**Choosing among crystals that contain lead to match a set formation energy**

This page records a search among 12 crystals that contain lead for a formation energy of -0.9103 eV/atom, with a tolerance of 0.1000 eV/atom. Each candidate is calculated in turn with r2SCAN in VASP.

Earlier calculations give the following mean nearest-neighbour distances for the candidates.

```json
[
  {"candidate": "GeSnPb4", "structure": "P3m1", "mean nearest-neighbour distance (Å)": 2.864},
  {"candidate": "Cd5PbSe3S3", "structure": "P3m1", "mean nearest-neighbour distance (Å)": 2.605},
  {"candidate": "Cd2PbTe2Se", "structure": "Imm2", "mean nearest-neighbour distance (Å)": 2.812},
  {"candidate": "Sc2ZrPbO6", "structure": "R32", "mean nearest-neighbour distance (Å)": 2.058},
  {"candidate": "HgSn2Pb2Te5", "structure": "P4mm", "mean nearest-neighbour distance (Å)": 3.099},
  {"candidate": "NbInPb2O6", "structure": "P4/mmm", "mean nearest-neighbour distance (Å)": 2.157},
  {"candidate": "Fe2PtPb", "structure": "F-43m", "mean nearest-neighbour distance (Å)": 2.750},
  {"candidate": "SrHf2PbO6", "structure": "Fm-3m", "mean nearest-neighbour distance (Å)": 2.224},
  {"candidate": "CaPbPBr", "structure": "Pmm2", "mean nearest-neighbour distance (Å)": 2.738},
  {"candidate": "K2PbClF6", "structure": "Fm-3m", "mean nearest-neighbour distance (Å)": 2.394},
  {"candidate": "PdPb2O3", "structure": "Immm", "mean nearest-neighbour distance (Å)": 2.193},
  {"candidate": "Hg3Pb2Te4Se", "structure": "Imm2", "mean nearest-neighbour distance (Å)": 2.825}
]
```

Among crystals that contain lead, a larger mean nearest-neighbour distance has mostly gone with a higher formation energy in earlier results. We use this to choose the next candidate.

For K2PbClF6, the first candidate, the calculated formation energy is -2.0560 eV/atom.

The value falls short of the target, which points to a larger mean nearest-neighbour distance. The next candidate is CaPbPBr, with 2.738 Å, giving -0.9564 eV/atom.

The result meets the target of -0.9103 eV/atom, so this is the crystal we wanted.